Locating a prescribed minimum direct gap among crystals of space group I4/mmm

The task is to identify, among 13 crystals of space group I4/mmm, one with a minimum direct gap of 1.7 eV within 0.2 eV. Calculations with r2SCAN in GPAW 26.7.0 are carried out for one candidate at a time. The structures used here were relaxed beforehand with PBE.

For all candidates the mean atomic mass is available in advance. The values are as follows.

| candidate | mean atomic mass (u) |
|---|---|
| Ba2HfS4 | 83 |
| Rb5H4Cl | 47 |
| Cs2InAuBr6 | 106 |
| Ba2ZrO4 | 61 |
| Mg2SiO4 | 20 |
| Ba2SnO4 | 65 |
| Cd2SiO4 | 45 |
| Ba2HfTe4 | 138 |
| Li2AgF3 | 30 |
| Y2TeO2 | 67 |
| Ca2SiO4 | 25 |
| Zn2SiO4 | 32 |
| Bi2SeO2 | 106 |

For crystals of space group I4/mmm, a higher mean atomic mass has mostly been accompanied by a smaller minimum direct gap in earlier results. This relation is used to direct the search. The first candidate is Zn2SiO4, whose minimum direct gap comes out as 2.8 eV. The result lies above the target. Accordingly, Ba2ZrO4 was selected, whose mean atomic mass of 61 u is higher. Its calculation yielded 3.7 eV. The outcome for Ba2ZrO4 departs from the rule of thumb, as it moved away from the target. This shows that mean atomic mass alone does not decide the matter. The search goes on. As the value is too high, the search moved to a higher mean atomic mass, taking Bi2SeO2 (106 u). The outcome was 1.7 eV. The result matches the target of 1.7 eV, so this is the crystal that was looked for.